For CaO (rock salt), which thickness of a film with (001) faces gives a band gap of 3.010 eV? A result within 0.007 eV counts. We find out with PBEsol in Quantum ESPRESSO. Keep the available settings in mind. They are 7.2, 9.6, 11.9 and 14.3 Å, and nothing in between.

The first run, at 11.9 Å, gives 3.060 eV.

The result is too high. To see which way to go, we need a second run. At 9.6 Å we get 3.009 eV.

That falls within the tolerance. We are done after two runs.